This part asks at which strain along [010] under uniaxial stress the volume per atom of ZrTiO4 (Cm) comes to 13.065 Å³, with a tolerance of 0.010 Å³. To answer this, calculations were run with LDA in SIESTA 5.4.2. Only a fixed set of settings is available for the runs, namely -1.6, -0.8, 0, +0.8 and +1.6 %.

The value at +1.6 %, the first setting tried, is 13.118 Å³. The current result is too high. From physics it is known that stretching a crystal usually gives it more volume. Following this, the next run used 0 % and gave 13.021 Å³. A linear estimate from the last two runs gives about +0.73 %. The next run is therefore made at +0.8 %, the nearest available setting, and gives 13.070 Å³. The result is within the tolerance, so the search is complete after three runs.

Below, the runs are shown together in one table, in the same order as they were carried out.

```
strain (%),volume per atom (Å³)
1.6,13.118
0,13.021
0.8,13.070
```